Finding the strain along [001] under uniaxial stress that gives SrNbO3 (cubic perovskite) the density we want

At which strain along [001] under uniaxial stress does SrNbO3 (cubic perovskite) reach a density of 5.49 g/cm³, within 0.01 g/cm³? I worked this out with PET-OMat-S calculations in UPET. Runs are possible at -1, 0, +1 and +2 % and at no setting in between.

The run at +1 % came first, with 5.52 g/cm³. With the current value too high, and given that stretching a crystal usually lowers its density, the sensible next step was +2 %. It produced 5.49 g/cm³. That was close enough, so the search ended after two runs.